Target: a maximum zone-centre phonon frequency without LO shift of 587 cm⁻¹ ± 10 cm⁻¹, among 9 crystals that contain nitrogen. Each maximum zone-centre phonon frequency without LO shift is calculated individually with PET-MAD-S 1.6 in UPET.

Previous calculations provide the mean nearest-neighbour distance of every candidate, as listed below.

| candidate | structure | mean nearest-neighbour distance (Å) |
|---|---|---|
| Y2ScInN4 | Cm | 2.32 |
| ScIn5N6 | P31m | 2.14 |
| Zr3Sn3N8 | Imm2 | 2.12 |
| Si3Ge3N8 | R3 | 1.76 |
| B2PN | P-4m2 | 1.74 |
| Zr2Nb3N5 | R-3m | 2.23 |
| Zr2Hf2C3N | R3m | 2.30 |
| Ti5SnN6 | C2/m | 2.12 |
| Hf3CN2 | C2/m | 2.26 |

Among crystals that contain nitrogen, a larger mean nearest-neighbour distance has mostly gone with a lower maximum zone-centre phonon frequency without LO shift in earlier results. The search uses this to pick candidates.

1. First, B2PN is calculated, giving a maximum zone-centre phonon frequency without LO shift of 932 cm⁻¹.
2. That is too high, so a crystal with a larger mean nearest-neighbour distance comes next: Zr2Nb3N5, with a mean nearest-neighbour distance of 2.23 Å. It gives 502 cm⁻¹.
3. Too low. The next candidate, Zr3Sn3N8, has a smaller mean nearest-neighbour distance of 2.12 Å and gives 793 cm⁻¹.
4. Too high. The next candidate, ScIn5N6, has a larger mean nearest-neighbour distance of 2.14 Å and gives 579 cm⁻¹.

With this result, the sought crystal is found and the search is complete.